There are 9 crystals that contain indium to choose from. We want a maximum zone-centre phonon frequency without LO shift of 303 cm⁻¹, with a tolerance of 20 cm⁻¹. The unnamed code computes one candidate at a time with r2SCAN.

Earlier calculations give the bulk modulus of each candidate. The table lists these values.

| candidate | bulk modulus (GPa) |
|---|---|
| ScInTe2 (R-3m) | 34.2 |
| Li2ScInO4 (I-4m2) | 113.9 |
| InAlSb2 (P3m1) | 49.2 |
| Al3InO6 (R-3) | 194.4 |
| GaIn2As2P (P3m1) | 63.9 |
| GaInSe2 (P4/mmm) | 60.9 |
| In5Bi2P3 (I-4m2) | 51.8 |
| In4PN3 (P-43m) | 113.2 |
| ScInO3 (R3c) | 182.2 |

For crystals that contain indium, bulk moduli and maximum zone-centre phonon frequencies without LO shift mostly rise together in earlier results. So a higher bulk modulus points to a higher maximum zone-centre phonon frequency without LO shift. The choice follows this rule. The first calculation is for Li2ScInO4. It yields 589 cm⁻¹. This is too high. So a crystal with a lower bulk modulus comes next. That is ScInTe2, with a bulk modulus of 34.2 GPa. It gives 236 cm⁻¹. A linear estimate asks for a bulk modulus of about 49.3 GPa. Of the remaining crystals, InAlSb2 is nearest, with 49.2 GPa. This gives 307 cm⁻¹. This crystal meets the target of 303 cm⁻¹. The search stops here.